# Search among crystals of space group I-4m2 for a target elastic constant C13

Here, 15 crystals of space group I-4m2 are candidates, and the task is to find one whose elastic constant C13 is 96.9 GPa, within 5.0 GPa. Elastic constant C13 is calculated for each in turn with PET-OMat-S in UPET 0.3.1.

For the candidates, earlier calculations provide the volume per atom listed here.

| candidate | volume per atom (Å³) |
|---|---|
| CoNi2Si3Ge3 | 14.23 |
| TaAl2Ni | 14.74 |
| Ga2InAs3 | 25.71 |
| AlIn2P3 | 24.37 |
| AlIn2N3 | 14.05 |
| HfSi2C3 | 12.26 |
| Mg4CdSe3S2 | 25.89 |
| TaAlGa2 | 15.98 |
| Al2In3P5 | 24.02 |
| CaLiGaP2 | 18.75 |
| CoCuRhMo | 12.95 |
| Mg4CdO5 | 13.13 |
| AlIn2As3 | 27.43 |
| TiAgRu2 | 14.98 |
| KMnIrAs2 | 21.64 |

In earlier results for crystals of space group I-4m2, crystals with a larger volume per atom mostly show a lower elastic constant C13, and the candidates are chosen accordingly. AlIn2As3 is the first candidate. Its elastic constant C13 is 40.7 GPa. Too low. Next comes KMnIrAs2, whose volume per atom is smaller at 21.64 Å³, and it gives 30.4 GPa. KMnIrAs2 moved the result away from the target. Volume per atom is evidently not the only factor, and the search continues. CoNi2Si3Ge3 follows, as its volume per atom of 14.23 Å³ is smaller and the last result was too low. The result is 113.4 GPa. The last two results, joined by a straight line, suggest a volume per atom near 15.70 Å³. Next is TaAlGa2 (15.98 Å³), the closest remaining, with 59.4 GPa. A straight line through the last two results puts the target at a volume per atom of about 14.76 Å³. Of those left, TaAl2Ni comes nearest (14.74 Å³), and it gives 100.1 GPa. Here the result falls within the tolerance, identifying this crystal as the one looked for.